### Search among crystals of space group Pm-3m for a target elastic constant C11

The elastic constant C11 of 9 crystals of space group Pm-3m is calculated one candidate at a time, with PET-OMat-S in UPET, until one reaches 477 GPa within 20 GPa. Earlier calculations give the mean nearest-neighbour distance for each candidate, as follows.

| candidate | mean nearest-neighbour distance (Å) |
|---|---|
| ZnRu3N | 2.1670 |
| K3SeF | 2.8017 |
| Sc3SnC | 2.4552 |
| K3SF | 2.7587 |
| K3TeF | 2.8857 |
| Mn3InC | 2.1213 |
| La3InSi | 3.0898 |
| TiCr3N4 | 2.0793 |
| Fe3HgC | 2.1103 |

Within crystals of space group Pm-3m, earlier results show mean nearest-neighbour distance and elastic constant C11 mostly moving in opposite directions, a larger mean nearest-neighbour distance with a lower elastic constant C11. This guides the search. The search starts with Mn3InC, which gives 199 GPa. The result lies below the target, so TiCr3N4 is tried next, as its mean nearest-neighbour distance is smaller (2.0793 Å). It gives 515 GPa. Too high. Next is a crystal with a larger mean nearest-neighbour distance: Fe3HgC, at 2.1103 Å. It gives 283 GPa. No candidate was found for the target of 477 GPa. The expected mean nearest-neighbour distance lies between 2.0793 Å and 2.1103 Å, as set by the results and the search rule, and no untried candidate has a value there. TiCr3N4 came closest, with 515 GPa.